Finding a target longitudinal speed of sound in crystals of two elements

This search covers 12 crystals of two elements. The target is a longitudinal speed of sound of 8.511 km/s, within 0.200 km/s, and each candidate gets its own AM05 run in VASP. The table lists the known mean atomic mass of every candidate.

| candidate | mean atomic mass (u) |
|---|---|
| Co3Pt (Cu3Au type) | 93.0 |
| HgTe (zinc blende) | 164.1 |
| TiP (rock salt) | 39.4 |
| NbMo (CsCl type) | 94.4 |
| NaCu2 (cubic Laves) | 50.0 |
| AlN (zinc blende) | 20.5 |
| LaB6 (Pm-3m) | 29.1 |
| GeSn (zinc blende) | 95.7 |
| SnSe (rock salt) | 98.8 |
| ScN (rock salt) | 29.5 |
| In2Ir (P4/mmm) | 140.6 |
| GaP (wurtzite) | 50.3 |

Earlier results show a trend for crystals of two elements. A higher mean atomic mass usually comes with a lower longitudinal speed of sound. We choose candidates with this in mind.

1. For NaCu2, the first candidate, the longitudinal speed of sound is 4.598 km/s.
2. That falls short. A lower mean atomic mass should help, so we take LaB6 with 29.1 u. It yields 8.636 km/s.

This is the crystal we wanted. We stop here.